For CaSe (rock salt), the question is which biaxial strain in the (001) plane yields a volume per atom of 25.5 Å³ within 0.1 Å³. Calculations with PBE+D3, carried out in SIESTA 5.4.2, provide the answer. Calculations are available only at the following settings: -1, 0, +1 and +2 %.

The first run, at 0 %, gives 25.9 Å³. The current value is too high, and the physics offers a clear guide here: stretching a crystal usually gives it more volume. Following this, the search turns to -1 %, where the value is 25.5 Å³. With the result now inside the tolerance, the search ends. It required two runs in all.